At which strain along [0001] under uniaxial stress does the density of Ta4WN5 (P-6m2) come to 15.05 g/cm³, within 0.02 g/cm³? This is answered by PET-OMat-S calculations carried out in UPET 0.3.1. Only -2, -1, 0, +1 and +2 % are supported as settings for new runs.

Starting at 0 %, the result is 14.95 g/cm³.

It is known that stretching a crystal usually lowers its density. With the current value too low, −2 % was therefore chosen next, and 15.13 g/cm³ was obtained.

A straight line through the last two runs reaches the target at about −1.1 %. The nearest available setting is −1 %, which gives 15.04 g/cm³.

Since the target is reached within the tolerance, the search is complete.